Goal: a heat capacity at 300 K of 23.00 J/(K·mol of atoms) for ScNi (CsCl type), within 0.05 J/(K·mol of atoms), by varying the share of Sc replaced by Al. All runs use PET-OMAD-S in UPET 0.3.1. Only the settings 0, 33.3, 66.7 and 100 % are available for runs.

Starting at 33.3 %, the result is 23.79 J/(K·mol of atoms). This is too high, and one run does not show which way to go, so a second run is made at 100 %. It gives 22.97 J/(K·mol of atoms). With this result inside the tolerance, the search for 23.00 J/(K·mol of atoms) is complete. Interpolated setting for exactly 23.00 J/(K·mol of atoms): about 97.6 %.